## Searching crystals that contain germanium for a wanted minimum direct gap

Which of 14 crystals that contain germanium has a minimum direct gap of 2.04 eV, within 0.20 eV? To find out, we calculate the minimum direct gap with r2SCAN in the unnamed plane-wave code, one candidate at a time. Keep in mind that a different method, PBE, was used to relax the crystal structures before these calculations were done.

The mean atomic mass is already known for every candidate and is listed in the table below.

\begin{tabular}{lrr}
\hline
candidate & structure & mean atomic mass (u) \\
\hline
Zr2SiGeO8 & Cmmm & 34.3 \\
Cd2GeSnO6 & R3 & 51.2 \\
GeSnBi2Sb2Te8 & P2 & 133.8 \\
Si3GeO8 & Pmm2 & 23.7 \\
Si3Ge3N8 & Cc & 29.6 \\
GeSe2O6 & P2\_1/c & 36.3 \\
Si9Ge5 & R3m & 44.0 \\
Hf3Ge3N8 & P-6 & 61.8 \\
Hf5GeN8 & Pm & 76.9 \\
GeSnTeSe & R3m & 99.5 \\
Zn6GeO7 & C2/m & 41.2 \\
ZrHfGe2O8 & Cm & 45.2 \\
Sc2GeTe2S2 & I-4m2 & 68.8 \\
Ga4GeS8 & C2/m & 46.8 \\
\hline
\end{tabular}

To choose among the candidates, we relied on a trend seen in earlier results for crystals that contain germanium: a higher mean atomic mass mostly goes with a smaller minimum direct gap.

The calculation for Sc2GeTe2S2, the first candidate, gives 0.94 eV. Since we are below the target, we look for a lower mean atomic mass. For ZrHfGe2O8 it is 45.2 u, and the result is 4.34 eV. Drawing a straight line through the last two results, we expect the target near a mean atomic mass of 61.2 u. The closest remaining candidate is Hf3Ge3N8 (61.8 u), which yields 1.90 eV. That matches the target of 2.04 eV, and so this crystal is the one sought. The search took three runs in total.